Finding the strain along [010] under uniaxial stress for a target transverse strain in FeCo7 (Cmm2)

The workflow varies the strain along [010] under uniaxial stress for FeCo7 (Cmm2). It stops when the calculated transverse strain is within 0.050 % of −0.444 %. All runs use MACE-MPA-0 in MACE. Only the settings -2, -1, +1 and +2 % are available for runs.

The first run is at −2 %. It gives 0.524 %. The current value is too high. It is known that a crystal that is stretched in one direction usually shrinks across it. The search therefore moves to +1 %, which gives −0.227 %. The linear estimate through the two latest points is +1.9 %. Rounded to an available setting, this is +2 %. The calculation there gives −0.435 %. The target of −0.444 % is reached within the tolerance. The search stops after three runs.